Which of the films that contain arsenic has the wanted electron affinity

The task is to find, among 16 films that contain arsenic, one with an electron affinity of 4.631 eV, give or take 0.050 eV. Each candidate is calculated in turn with PBE+D3(BJ) in CP2K 2026.2. The geometries used here were relaxed in advance with PBE.

Earlier calculations already give the band gap of each candidate. The table below lists them.

| candidate | crystal structure | film | band gap (eV) |
|---|---|---|---|
| Ba3Zn2As4(010) | C2/m | 4.5 Å | 0.384 |
| In4CdAs4S(11-20) | R3m | 4.3 Å | 1.565 |
| GaAlAs2(11-20) | R3m | 4.1 Å | 1.740 |
| In2BAs3(11-20) | P3m1 | 4.1 Å | 1.462 |
| Al2AsP(11-20) | R3m | 9.9 Å | 0.907 |
| GaAs(110) | zinc blende | 16.3 Å | 0.689 |
| TlAs(110) | – | 9 Å, As at the surface | 0.276 |
| Ga3SbAs2(11-20) | P3m1 | 8.4 Å | 0.881 |
| GaInAs2(11-20) | P3m1 | 6.3 Å | 0.905 |
| InAs(11-20) | wurtzite | 6.5 Å | 1.087 |
| Ga2AsN(11-20) | P3m1 | 5.4 Å | 0.497 |
| Ga2SbAs(11-20) | R3m | 4.2 Å | 1.199 |
| Al2InAs2P(100) | Imm2 | 6.1 Å | 0.455 |
| Al3B3AsN5(11-20) | – | 9 Å, As at the surface | 1.462 |
| Al2Ga2InAs5(010) | Cm | 6.2 Å | 0.410 |
| Ga3AlAs4(010) | Cm | 8.1 Å | 1.436 |

Past calculations on films that contain arsenic point to a trend. A larger band gap mostly comes with a smaller electron affinity. This guides the choice of candidates. The first calculation is for Ga3AlAs4(010). It yields 3.853 eV. That is too low, so the next candidate should have a smaller band gap. The choice is GaInAs2(11-20), whose band gap is 0.905 eV. It gives 4.201 eV. This is below the target. A candidate with a smaller band gap should help, and Ga2AsN(11-20) has one, at 0.497 eV. Its result is 4.577 eV. A straight line through the last two results puts the target at a band gap of about 0.438 eV. Of the candidates left, Al2InAs2P(100) comes nearest, at 0.455 eV. It gives 4.906 eV. The search ends here without a match. Judging by the results so far and the rule that guided the search, the wanted crystal should have a band gap between 0.455 eV and 0.497 eV. None of the untried candidates falls in that range. The closest result came from Ga2AsN(11-20), with 4.577 eV.